I look for the biaxial strain in the (100) plane at which the density of KLaSi4 (Pmmm) comes to 3.449 g/cm³, within 0.008 g/cm³, using PBE in VASP 6.6.1. I can give results for 0, +1, +2 and +3 % only, since these are the settings at which runs are possible.

I start at 0 %, which gives 3.502 g/cm³. The value so far is too high. Since stretching a crystal usually lowers its density, I moved to +2 %, which gave 3.397 g/cm³. The last two runs, joined by a straight line, point to about +1.0 %. I take +1 % as the nearest setting and obtain 3.450 g/cm³. This falls within the tolerance, so I ended the search.